# The thickness of a film with (110) faces at which TiN (rock salt) attains a prescribed mean nearest-neighbour distance

The aim is to find the thickness of a film with (110) faces at which the mean nearest-neighbour distance of TiN (rock salt) reaches 2.0793 Å within 0.0010 Å. Each run uses MEAM in LAMMPS 22 Jul 2025. Only the settings 5.9, 7.4, 8.9 and 10.4 Å are available for calculation.

A first calculation at 10.4 Å gives 2.0897 Å. A value that is too high at the end of the range leaves only one direction open. This was the case for the first run. The next run used 7.4 Å. The calculation gave 2.0795 Å. The deviation from 2.0793 Å is within the tolerance. In total, the search took two runs.